Calculations with SevenNet-0 in SevenNet were made for one candidate after another, to find among 9 crystals of space group I-42m one with a mean nearest-neighbour distance of 2.71 Å within 0.03 Å. The known values of mean atomic mass for the candidates were:

| candidate | mean atomic mass (u) |
|---|---|
| CoCu2SiS4 | 42.8 |
| SrNbAl2O6 | 33.0 |
| Zn2GaAgS4 | 54.6 |
| KNb2AlO6 | 34.8 |
| HfTi3O8 | 37.5 |
| Zn2InAgTe4 | 108.0 |
| LiLaSn2O6 | 47.9 |
| KLaHf2O6 | 63.1 |
| Cu2HgI4 | 119.3 |

The choice of candidates followed earlier results for crystals of space group I-42m, in which a higher mean atomic mass mostly came with a larger mean nearest-neighbour distance.

The first candidate was Zn2GaAgS4, with a mean nearest-neighbour distance of 2.36 Å. The value lay below the target. Zn2InAgTe4, with a higher mean atomic mass of 108.0 u, was calculated next and gave 2.73 Å. The result matched the target of 2.71 Å within the tolerance, so this crystal was the one sought.